**Finding a crystal with a chosen minimum optical phonon frequency among crystals with the fluorite structure**

Using MACE with MACE-MPA-0, we calculate the minimum optical phonon frequency of one candidate at a time until one of the 10 crystals with the fluorite structure comes within 7 cm⁻¹ of 171 cm⁻¹.

Before starting, it helps to look at what is already known. The bulk modulus of each candidate has been calculated before and is given below.

```
candidate  bulk modulus (GPa)
NbH2                   231.03
BaF2                    55.84
AuO2                   214.50
NiAs2                  119.94
ZrO2                   231.11
ZrS2                   102.10
NiSi2                  163.73
HfO2                   247.95
CoCu2                   88.06
SnO2                   223.59
```

Earlier results for crystals with the fluorite structure suggest a trend: a higher bulk modulus usually comes with a higher minimum optical phonon frequency. The choice of candidates follows this trend.

1. Our first calculation is for BaF2, with a result of 163 cm⁻¹.
2. The result is below the target, so the next candidate should have a higher bulk modulus. We take ZrS2, whose bulk modulus is 102.10 GPa, and get 168 cm⁻¹.

This crystal is the one we were looking for, since its result lies within the tolerance of the target.